# Search over pressure for a set lattice parameter b of CaIrO3 (Cmcm)

The lattice parameter b of CaIrO3 (Cmcm) should come to 9.7612 Å (tolerance 0.0200 Å). The pressure is varied, and each setting is calculated with PBE in VASP. We can set up runs at 0, 4, 8, 12 and 16 GPa and at no other setting.

Beginning with 0 GPa, the value comes out at 9.8694 Å. Current value too high. As pressure usually shortens the lattice parameters, 8 GPa is the setting to try now. It gives 9.6532 Å. On a linear estimate the target lies at about 4.0 GPa. The closest setting that can be run is 4 GPa: 9.7552 Å. Close enough to 9.7612 Å. Stopped after three runs.

Each run from the steps above appears here in sequence.

| pressure (GPa) | b (Å) |
|---|---|
| 0 | 9.8694 |
| 8 | 9.6532 |
| 4 | 9.7552 |